The question considered is which strain along [001] under uniaxial stress brings the band gap of NaMgAs (P4/nmm) to 0.899 eV, with a tolerance of 0.007 eV. It is answered by revPBE calculations in SIESTA 5.4.2. Results exist for the settings -1.5, -0.75, 0, +0.75 and +1.5 % only. Intermediate settings were not computed.

The search begins at 0 %, where the result is 0.913 eV. The value is higher than required. A second run, at -0.75 %, is needed to see which way it changes, and it gives 0.942 eV.

The last step went the wrong way. A run on the other side, at +0.75 %, gives 0.880 eV. Between the adjacent settings 0 % and +0.75 % the result passes 0.899 eV, but neither setting gives a value within the tolerance. The best available is 0 %, which gives 0.913 eV. Interpolating linearly between the two suggests that the target would be reached near +0.32 %.

For reference, every run described above is collected in the table below, in chronological order.

| strain (%) | band gap (eV) |
|---|---|
| 0 | 0.913 |
| -0.75 | 0.942 |
| 0.75 | 0.880 |